**Finding the biaxial strain in the (111) plane that gives SrTe (rock salt) a target band gap**

Using G0W0@PBE as run in ABINIT 10.8.3, calculations are performed for SrTe (rock salt) at several values of the biaxial strain in the (111) plane until its band gap lies within 0.007 eV of 2.752 eV. Structural relaxation had been carried out with PBEsol before the properties were calculated. Only the settings 0, +1.2, +2.4 and +3.6 % are available for the runs.

The search begins at 0 %, where the result is 2.838 eV. The search began at one of the two extreme settings, and the value obtained there was too high. This leaves only the settings on a single side as options, and +2.4 % was run next. It gave 2.749 eV. This result lies close enough to the target, so no further runs are needed.